**Looking among crystals that contain indium for one with a given band gap**

Here the task is to pick, out of 11 crystals that contain indium, one whose band gap is 2.3 eV, within 0.1 eV. Each candidate is run separately with GLLB-SC in GPAW. For the structures themselves, a prior relaxation with PBEsol was used.

The mean atomic mass is already known for every candidate, as listed below.

```
candidate	structure	mean atomic mass (u)
Al4GaInSb6	P3m1	85
GaIn2P3	P3m1	65
Al3Ga2InAs6	Pm	65
InS	Pnnm	73
AlInP2	F-43m	51
Y3InN4	Cmmm	55
Ga2InP3	P3m1	58
GaIn3As2P2	Cm	78
GaInS3	R32	56
InCuW2O8	C2/c	56
AlGa2InAs4	P-4m2	73
```

Among crystals that contain indium, a higher mean atomic mass mostly goes with a smaller band gap, at least in earlier results. That is a useful guide here.

1. A first run on GaIn3As2P2 yields 0.8 eV.
2. The value falls short, so the choice falls on AlInP2, which has a lower mean atomic mass of 51 u. It gives 2.3 eV.

With that, the search is over, since this crystal meets the target within tolerance.